### Finding the share of S replaced by Se that gives Cu3AsS4 (P-43m) a set density

Task: find the share of S replaced by Se at which Cu3AsS4 (P-43m) has a density of 5.3 g/cm³ ± 0.1 g/cm³, using LDA in CP2K. Runs can be done only at 0, 25, 50, 75 and 100 %.

Starting point: 0 %, giving 4.7 g/cm³. An extreme setting was tried first. Its result falls short of the target, which leaves settings on one side only. Next: 25 %, with 5.0 g/cm³.

A straight line through the last two runs reaches the target near 50 %. The nearest available setting is 50 %, which gives 5.3 g/cm³. That meets the target 5.3 g/cm³ within the tolerance. Search complete after three runs.

All runs described above appear below in the order in which they were carried out.

```
share replaced (%)  density (g/cm³)
0                               4.7
25                              5.0
50                              5.3
```